We look for the biaxial strain in the (001) plane that brings the band gap of WMo2S6 (Cm) to 0.82 eV, within 0.01 eV, calculating each setting with PBE+D3(BJ) in GPAW. We can only run the calculations at -1.5, 0, +1.5 and +3 %.

The first run, at +1.5 %, gives 0.66 eV. Since the value is too low and one run cannot tell the direction, we also run at +3 %. The result is 0.42 eV. Following a straight line through the two latest results, the target should lie near +0.5 %. The run at 0 %, the nearest setting, gives 0.82 eV. That result is close enough to the target of 0.82 eV, and we stop after three runs.